At which strain along [110] under uniaxial stress would the uniaxial stress of GeO2 (rutile) come to 6.533 GPa, within 0.800 GPa? This was determined by r2SCAN calculations in the unnamed plane-wave code. The workflow allowed runs at -2, -1, +1 and +2 % and at no other settings.

At +2 %, the first run gave 8.319 GPa.

Because more stretching needs more tensile stress, a result that was too high indicated which side to search next. The workflow ran -1 % and obtained -4.760 GPa.

Since the target fell between the values at -1 % and +2 %, +1 % was chosen next. It gave 4.361 GPa.

The workflow stopped without success. Neither +1 % nor +2 %, adjacent among the available settings, gave a result within the tolerance, although the target of 6.533 GPa lay between them. +2 % was the closer, giving 8.319 GPa. A linear estimate put the matching setting at about +1.5 %.